Pressure as a control on the volume per atom of ZrNbCN (P4/mmm)

At which pressure does the volume per atom of ZrNbCN (P4/mmm) come to 11.476 Å³, within 0.030 Å³? Calculations with PET-OMat-S in UPET are used to answer this. The available settings were limited to 0, 4, 8, 12 and 16 GPa.

Starting at 0 GPa, the calculation gives 11.827 Å³. The value so far is too high. Since pressure lowers the volume per atom, the next setting is 8 GPa, which gives 11.487 Å³. With this value inside the tolerance, the search stops after two runs.